**A survey of films that contain cobalt for a chosen density of states near the Fermi level**

Which of 12 films that contain cobalt has a density of states near the Fermi level of 0.67 states/eV per atom, within 0.04 states/eV per atom? The density of states near the Fermi level is determined for one candidate at a time with VASP 6.6.1 using PBEsol. For each of the candidates, the mean nearest-neighbour distance has already been calculated in earlier work, and these values are collected in the table below.

```
candidate	crystal structure	film	mean nearest-neighbour distance (Å)
Co3Cu2Si4(111)	–	9 Å, Cu at the surface	2.25
AlCo2Pt(100)	I4/mmm	9.1 Å	2.50
Mn2CoGe(110)	F-43m	4.0 Å	2.46
CoRu(11-20)	R-3m	9.0 Å	2.46
MnCoP(010)	Pnma	5.1 Å	2.21
CoNi4(001)	C2/m	5.2 Å	2.38
Co5Ir2(110)	–	9 Å, Ir at the surface	2.45
AlCo2Si2(11-20)	P-3m1	5.8 Å	2.28
Co2Rh(001)	–	12 Å, Co at the surface	2.46
CoCuSi2(010)	Pmn2_1	5.2 Å	2.29
Al3CoNi(010)	Imm2	7.3 Å	2.41
FeCo4(100)	C2/m	3.6 Å	2.35
```

The choice of candidates was guided by earlier results for films that contain cobalt, in which a larger mean nearest-neighbour distance is mostly accompanied by a higher density of states near the Fermi level.

1. The first candidate is CoNi4(001), whose density of states near the Fermi level comes out as 1.54 states/eV per atom.
2. The value lies above the target, which points to a candidate whose mean nearest-neighbour distance is smaller. For MnCoP(010), with 2.21 Å, the result is 0.66 states/eV per atom.

This crystal is therefore the one that was sought, and the search ended there.